**Share of Sb replaced by As needed for a given shear modulus of AlGa2InSb4 (Cm)**

This search looks for the share of Sb replaced by As at which AlGa2InSb4 (Cm) has a shear modulus of 17.40 GPa, within 0.30 GPa. Each run uses SevenNet-l3i5 in SevenNet 0.13.0. Runs are available only at 0, 25, 50 and 75 %.

At 25 %, the first run gives 18.10 GPa. This lies above the target. A single run cannot show the trend, so the next run is at 0 %. The result is 16.37 GPa. The settings 0 % and 25 % are neighbours. The target of 17.40 GPa lies between their results. Neither result is within the tolerance. The closer one is 25 %, with 18.10 GPa. A straight line between the two results reaches the target at about 15 %.